The task is to find, among 11 films with (100) faces that contain gold, a crystal whose density of states near the Fermi level is 0.32 states/eV per atom to within 0.02 states/eV per atom. Candidates are computed one by one with PBEsol in the unnamed plane-wave code.

Earlier calculations give the following values of mean nearest-neighbour distance for the candidates.

```
candidate           crystal structure                     film  mean nearest-neighbour distance (Å)
SrZnAu5(100)                    I-4m2                    3.6 Å                                2.766
AuSn2(100)                       Pbca                   10.4 Å                                2.779
AgAu2Pt3(100)                      C2                    7.0 Å                                2.746
AgAu3(100)                     I4/mmm                    4.1 Å                                2.815
AuSn2Sb2(100)                    Aea2                   13.1 Å                                2.753
Ag8Au(100)                     I4/mmm                    8.6 Å                                2.796
V8Au(100)                      I4/mmm                    8.9 Å                                2.484
InAu3BiSb(100)                 P2_1/m                   14.8 Å                                2.775
CoAuSi2(100)                   Pmn2_1                    7.0 Å                                2.270
Nb8Au(100)                     I4/mmm                    4.8 Å                                2.690
Sr3Zn3Ag4Au11(100)                  –  11 Å, Ag at the surface                                2.773
```

For films with (100) faces that contain gold, previous results suggest that the density of states near the Fermi level is mostly lower where the mean nearest-neighbour distance is larger. The choice is guided by this.

1. The first candidate is V8Au(100), with a density of states near the Fermi level of 1.10 states/eV per atom.
2. The result lies above the target. We therefore move to AgAu3(100), with a larger mean nearest-neighbour distance of 2.815 Å, and obtain 0.31 states/eV per atom.

So this crystal is the answer, matching 0.32 states/eV per atom closely enough.